The aim is to find, among 15 crystals with the half-Heusler structure, one with a band gap of 1.069 eV, within 0.050 eV. Candidates are calculated one by one with PBEsol in Elk. Before these calculations, all structures were relaxed with PBE. For all candidates, the mean atomic mass is known beforehand:

<table>
<tr><th>candidate</th><th>mean atomic mass (u)</th></tr>
<tr><td>MgAlAu</td><td>82.75</td></tr>
<tr><td>YAlAu</td><td>104.29</td></tr>
<tr><td>LiMgAs</td><td>35.39</td></tr>
<tr><td>TiPtSi</td><td>90.34</td></tr>
<tr><td>CeTeO</td><td>94.57</td></tr>
<tr><td>CeSO</td><td>62.73</td></tr>
<tr><td>LuPtSb</td><td>163.94</td></tr>
<tr><td>TiCoSb</td><td>76.19</td></tr>
<tr><td>TiNiSi</td><td>44.88</td></tr>
<tr><td>LaOF</td><td>57.97</td></tr>
<tr><td>NiMoSi</td><td>60.91</td></tr>
<tr><td>DyPdBi</td><td>159.30</td></tr>
<tr><td>HfPtSi</td><td>133.89</td></tr>
<tr><td>LuAlAu</td><td>132.97</td></tr>
<tr><td>ScAlAu</td><td>89.64</td></tr>
</table>

In earlier results for crystals with the half-Heusler structure, the band gap is mostly smaller when the mean atomic mass is higher. This is used to choose the next candidate.

The search starts with LuAlAu, which gives 0.000 eV. The result falls short of the target. Next is a crystal with a lower mean atomic mass, CeTeO (94.57 u), which gives 0.707 eV. The straight line through the last two results reaches the target at a mean atomic mass of about 74.91 u, and TiCoSb (76.19 u) is closest among those left. It gives 1.063 eV. This crystal meets the criterion, so no further candidates are checked.